**Adjusting biaxial strain in the (010) plane to reach a target in-plane stress for PtIrSiGe (Pm)**

At which biaxial strain in the (010) plane does the in-plane stress of PtIrSiGe (Pm) reach 1.2 GPa, within 0.3 GPa? I answer this with PBE calculations in VASP 6.6.1. The workflow only runs at a fixed set of settings, so I can choose among -1, -0.5, +0.5 and +1 % and no other values.

The first run, at -1 %, gives -3.0 GPa. At this point the result was too low. It is known that more stretching needs more tensile stress, so the next run used +0.5 % and gave 1.4 GPa. This result is close enough to the target of 1.2 GPa, and I end the search after two runs. An interpolation between the runs puts the exact value of 1.2 GPa at about +0.432 %.